### Searching crystals that contain indium for a given effective hole mass

Candidates: 13 crystals that contain indium. Target effective hole mass: 0.661 mₑ, within 0.020 mₑ. Method: r2SCAN+rVV10 in the unnamed code, one candidate at a time. Each candidate has a band gap from earlier calculations. These are listed below.

```
candidate   structure  band gap (eV)
YAlInN3          P3m1          1.969
Al2Ga3InN6       P31m          2.566
Ca2TaInO6      P4/mmm          1.401
In6SbAs2P3       P31m          0.306
ScInO3            R-3          3.902
AlInS3            R3c          2.264
YScInN3          I4mm          1.031
GaInSeS2       Cmc2_1          1.917
Al3GaInP5         R3m          1.390
Lu3GaInN5         R3m          1.538
Sc3AlInN5         R3m          1.270
InS              C2/m          1.409
InSe         P6_3/mmc          0.850
```

Among crystals that contain indium, a larger band gap mostly goes with a larger effective hole mass. Earlier results show this. The choice of candidate follows it. InS is calculated first. It gives 0.380 mₑ. The result is too low. Next is YAlInN3, with a larger band gap (1.969 eV). It gives 0.693 mₑ. Linear estimate for the band gap: about 1.912 eV. Nearest remaining candidate: GaInSeS2, at 1.917 eV. Result: 0.825 mₑ. The rule of thumb fails for GaInSeS2. The result moved away from the target. The band gap is only a partial guide. As the result is above the target, the next candidate should have a smaller band gap. Lu3GaInN5, at 1.538 eV, comes out at 0.657 mₑ. This crystal fits the requirement. No further candidates are needed.